### Target volume per atom for Na (bcc), varying the biaxial strain in the (110) plane

Target: a volume per atom of 37.22 Å³ for Na (bcc), within 0.05 Å³, to be reached by adjusting the biaxial strain in the (110) plane. Runs use PET-MAD-S 1.6 in UPET 0.3.1. Runs are possible only at -1, -0.5, 0, +0.5 and +1 %.

The first run, at 0 %, gives 37.58 Å³. Next run: -0.5 %, chosen because the value is too high and stretching a crystal usually gives it more volume. It gives 37.36 Å³.

The last two runs give a linear estimate of about -0.82 %. Nearest available: -1 %, with 37.11 Å³. Search ends without a match. 37.22 Å³ lies between the results of the neighbours -1 % and -0.5 %, yet both miss the tolerance. -1 % comes closest at 37.11 Å³, and linear interpolation puts the target near -0.78 %.